The search covers 12 crystals that contain selenium and seeks a density of 6.853 g/cm³, within 0.200 g/cm³. Each step is one LDA calculation in SIESTA.

Known beforehand is the mean atomic mass of every candidate:

| candidate | mean atomic mass (u) |
|---|---|
| Cd4SnTe4Se (R3m) | 115.77 |
| Zn2PbSe3 (Immm) | 95.81 |
| CaSeO4 (P6_222) | 30.51 |
| Bi4Te4SeS (C2/m) | 145.74 |
| Cd2TeSe (R3m) | 107.85 |
| Ga2SeO2 (I4/mmm) | 50.08 |
| GeSe2 (CdI2 type) | 76.86 |
| TeSe (P2) | 103.29 |
| ZnCu2GeSe4 (I-42m) | 72.62 |
| Mg3Te2Se (Imm2) | 67.85 |
| Na3SbSe4 (I-43m) | 63.33 |
| ZnCd2Se3 (P3m1) | 87.85 |

Earlier results for crystals that contain selenium show that those with a higher mean atomic mass mostly have a higher density. This guides the choice. CaSeO4 is calculated first and gives 3.208 g/cm³. Too low, so next a crystal with a higher mean atomic mass: Cd2TeSe, at 107.85 u. It gives 5.922 g/cm³. A straight line through the last two results puts the target at a mean atomic mass of about 134.38 u. Of those left, Bi4Te4SeS (145.74 u) is nearest and gives 7.818 g/cm³. The last two results give a linear estimate of about 126.46 u for the mean atomic mass. Among the rest, Cd4SnTe4Se (115.77 u) is nearest. It gives 7.473 g/cm³. All four runs are done, and none gives the wanted crystal. By the search rule and the results, its mean atomic mass should be between 107.85 u and 115.77 u, but no untried candidate falls there. The closest result was 7.473 g/cm³, for Cd4SnTe4Se.